Which of 12 crystals that contain carbon has a band gap of 0.486 eV, within 0.100 eV? Candidates are calculated one after another with HSE06 in VASP 6.6.1. All structures had been relaxed with LDA before the values were calculated.

Known values of the mean atomic mass for all candidates are as follows.

```
candidate	structure	mean atomic mass (u)
TiSi8SnC10	Pm	25.57
In2CS	P3m1	68.43
SiC	wurtzite	20.05
In2CO	P-6m2	64.41
HfSi7C8	P3m1	29.45
Y3C2Br	P-3m1	61.77
HfC	P6_3mc	95.25
Rb2PdC2	P-3m1	60.28
Si2Ge2SnC	P3m1	55.36
Ga2CS	P3m1	45.88
In2CS	R3m	68.43
K2PdC2	P-3m1	41.73
```

The choice is guided by a trend seen in earlier results for crystals that contain carbon: as the mean atomic mass rises, the band gap mostly falls.

First, Ga2CS is calculated. Its band gap is 2.018 eV. Too high. A higher mean atomic mass is chosen next, that of In2CS (P3m1) (68.43 u), which yields 0.560 eV. This matches 0.486 eV within the tolerance, so the search is concluded with this crystal.